## Screening crystals of four elements by elastic constant C13

Among 15 crystals of four elements, the search looks for an elastic constant C13 of 54.68 GPa, within 3.00 GPa. Each candidate receives its own calculation with PET-MAD-S 1.6 in UPET 0.3.1.

The table below lists the volume per atom for each candidate, taken from earlier calculations.

| candidate | volume per atom (Å³) |
|---|---|
| CuPbPF (P4/mmm) | 19.1 |
| La2Au2GePb (P3m1) | 25.8 |
| TaSi4Ge4C (R3m) | 19.3 |
| Al4InAs3P2 (R3m) | 23.0 |
| TaNb4VN6 (P-62m) | 10.6 |
| Ti3Al2Mo3C4 (P-3m1) | 12.4 |
| Ga4Sb2AsP (P-42m) | 25.0 |
| In2CuPS2 (I-4m2) | 22.6 |
| YSc3GaN5 (R3m) | 11.5 |
| Al2CuSiN4 (P-6m2) | 9.9 |
| TaWMoN3 (P3m1) | 10.3 |
| Ga5SbAs2N4 (P3m1) | 15.4 |
| YGaIn2N4 (P3m1) | 15.2 |
| Zn3Cd5SeS7 (R3m) | 23.5 |
| K2CaZnF6 (P4/mmm) | 15.3 |

In earlier results for crystals of four elements, the elastic constant C13 is mostly lower when the volume per atom is larger. The candidates are chosen with this in mind.

A calculation for TaWMoN3, the first candidate, gives an elastic constant C13 of 173.55 GPa. The value is too high, so La2Au2GePb, with a larger volume per atom of 25.8 Å³, comes next and gives 54.87 GPa. The search ends here, after two runs, with this crystal as the answer.